GeSnO4 (P2_1/c): biaxial strain in the (001) plane required for a target density

Search over the biaxial strain in the (001) plane for GeSnO4 (P2_1/c), target density 6.57 g/cm³, tolerance 0.01 g/cm³. Method rigid-ion Morse, program LAMMPS. Settings that can be run are limited to -0.5, 0, +0.5 and +1 %.

First run at 0 %: 6.65 g/cm³.

So far the value is too high. The next run uses +1 %, chosen because stretching a crystal usually lowers its density. It gives 6.57 g/cm³. The target was 6.57 g/cm³, and this result is within tolerance. Done.